# Screening of crystals of four elements for a target maximum zone-centre phonon frequency without LO shift

Calculations with MACE-MPA-0 in MACE 0.3.16 are used to find, among 11 crystals of four elements, a crystal whose maximum zone-centre phonon frequency without LO shift equals 337.9 cm⁻¹ to within 20.0 cm⁻¹. Only one candidate is calculated at a time. The table below summarizes the mean atomic mass of each candidate, which does not need to be calculated.

```
candidate   structure  mean atomic mass (u)
ZrPdSi2Ge2         C2                    67
BaCaZr2O6       Fm-3m                    46
Mn3GaFe3Si        R3m                    54
Zr2HfSiO8       I-4m2                    43
In3BiAsP           Pm                   110
ZrHfIrP            Pm                   123
CsLuBr2Cl2        R3m                    90
PdPtSiGe       P2_1/m                   101
ScTi2CuO6       I-42m                    30
Mg3HgTe2S2       P3m1                    74
Li4SiGeS6          Cm                    27
```

Earlier results for crystals of four elements show that those with a higher mean atomic mass mostly have a lower maximum zone-centre phonon frequency without LO shift. This was used to guide the choice of candidates. The search is started with PdPtSiGe, which gives 314.0 cm⁻¹. With the result below the target, CsLuBr2Cl2 is selected next for its lower mean atomic mass of 90 u. This yields 235.1 cm⁻¹. The result for CsLuBr2Cl2 moved away from the target, contrary to the rule of thumb, so the mean atomic mass alone does not determine the outcome. The search is continued. As the value falls short of the target, a candidate with a lower mean atomic mass is chosen, namely Mg3HgTe2S2 (74 u), which yields 347.5 cm⁻¹. This is within the tolerance of the target, 337.9 cm⁻¹, and this crystal is therefore identified as the one sought. The search ended after three runs.